At which biaxial strain in the (001) plane does the density of states near the Fermi level of Ga2PN (P4/mmm) reach 0.428 states/eV per atom, within 0.005 states/eV per atom? We answer this with rev-vdW-DF2 calculations in VASP. The calculations are limited to a fixed set of settings, namely -2.4, -1.2, 0, +1.2 and +2.4 %.

The first run, at 0 %, gives 0.447 states/eV per atom. Since the result is too high and the direction is not yet known, a second run at +2.4 % is needed. It yields 0.511 states/eV per atom.

A straight line through the last two runs reaches the target at about −0.7 %. The nearest available setting is −1.2 %, which gives 0.425 states/eV per atom. The result falls within the tolerance, which completes the search in three runs.